A search over the pressure for a target lattice parameter a of TiTaNb2Ru4 (Amm2)

The aim is to find the pressure at which the lattice parameter a of TiTaNb2Ru4 (Amm2) equals 4.324 Å to within 0.002 Å. I use r2SCAN calculations carried out with VASP. Only the settings 0, 2, 4 and 6 GPa could be computed, so the answer has to be chosen from among them.

I begin at 0 GPa, where I find 4.335 Å. At this point my result was too high. It is known that pressure usually shortens the lattice parameters, so the next setting I chose was 4 GPa, and it yielded 4.313 Å. From a linear estimate based on the last two runs, I expect the target near 2.0 GPa. I run the closest available setting, 2 GPa, and obtain 4.324 Å. The result agrees with 4.324 Å within the tolerance, which concluded the search. In total I made three runs.